## Identifying a candidate with the required minimum direct gap among crystals that contain caesium

Using GPAW 26.7.0 with GLLB-SC, the minimum direct gap is calculated for candidates from 13 crystals that contain caesium, one at a time, until one reaches 10.67 eV within 0.30 eV. The geometries used here are not relaxed with the same method as the properties. They come from an earlier relaxation with PBE.

The search is guided by the mean atomic mass, which is already known for all candidates:

```
candidate,mean atomic mass (u)
CsBe2BO3F2 (R32),27.5
Cs2RbYCl6 (Fm-3m),65.3
Cs2KInF6 (Fm-3m),53.4
Cs2PtBr6 (Fm-3m),104.5
Cs2Al2SO3 (R-3m),50.0
Cs2SnI6 (Fm-3m),127.3
Cs3Sb (Fm-3m),130.1
CsPbBr3 (I4/mcm),116.0
CsPbCl3 (I4/mcm),89.3
CsCu2I3 (Cmcm),106.8
CsGeI2Br (Pmmm),107.8
Cs2CdSnI6 (P4/m),125.8
CsLi3O2 (P-3m1),31.0
```

Previous results show a tendency, within crystals that contain caesium, for a higher mean atomic mass to go with a smaller minimum direct gap. This informs the order in which candidates are examined. The search starts with CsLi3O2, which gives 5.69 eV. This is too low, so a crystal with a lower mean atomic mass comes next: CsBe2BO3F2, whose mean atomic mass is 27.5 u. It gives 10.68 eV. With this the search is complete after two runs: this is the crystal required.